Finding the pressure that gives Si3GeC2 (C222) a set volume per atom

At which pressure does the volume per atom of Si3GeC2 (C222) come to 12.6 Å³, within 0.1 Å³? We find out with r2SCAN in VASP 6.6.1. Our data set gives results at 0, 3, 6 and 9 GPa only.

The first run, at 0 GPa, gives 13.3 Å³. Here pressure lowers the volume per atom. Our result is too high, so 6 GPa is the sensible next step. It yields 12.8 Å³. We draw a straight line through the last two results. It hits the target near 8.4 GPa. We run at 9 GPa, the closest setting, and get 12.6 Å³. This meets the target of 12.6 Å³. The search ends.